At what biaxial strain in the (001) plane does the density of RbInH8N4 (P4/n) reach 2.838 g/cm³, within 0.005 g/cm³? Calculations with PBEsol in VASP 6.6.1 answer this. Runs are available only at -1.5, -0.75, 0, +0.75 and +1.5 %.

Starting at 0 % gives a value of 2.811 g/cm³.

The value so far is too low. It is known that stretching a crystal usually lowers its density. The next setting is therefore −0.75 %. It gives 2.837 g/cm³.

This is within the tolerance of the target. The search ends.